The question is which of 12 crystals that contain fluorine has a minimum direct gap of 6.62 eV, within 0.20 eV. The minimum direct gap is calculated for one candidate at a time with PBE0@PBE in GPAW. Before these calculations, the structures had been relaxed with a different method, PBEsol.

The mean atomic mass is already known for every candidate, as listed below.

```
candidate           mean atomic mass (u)
Rb2HgF4 (I4/mmm)                   63.93
SnF2 (fluorite)                    52.24
K2ZnCl2F2 (I4/mmm)                 36.07
SrF2 (fluorite)                    41.87
RbKMg2F6 (P4/mmm)                  28.72
SnF2 (P4_12_12)                    52.24
BaCdSbF (P4/nmm)                   97.62
RbMg2TlF6 (P4/mmm)                 45.24
RbSO2F (P2_1/m)                    33.70
K4HF3 (P4/mmm)                     26.80
RbF (rock salt)                    52.23
CsSO2F (Pnma)                      43.19
```

To choose the next candidate, it helps that for crystals that contain fluorine a higher mean atomic mass has mostly gone with a smaller minimum direct gap in earlier results.

First up is CsSO2F, and its minimum direct gap is 7.10 eV. Since the result is too high, I moved to a crystal with a higher mean atomic mass, namely RbMg2TlF6 (45.24 u), which gives 6.62 eV. With this result the crystal counts as a match for 6.62 eV, and no further candidates need to be checked.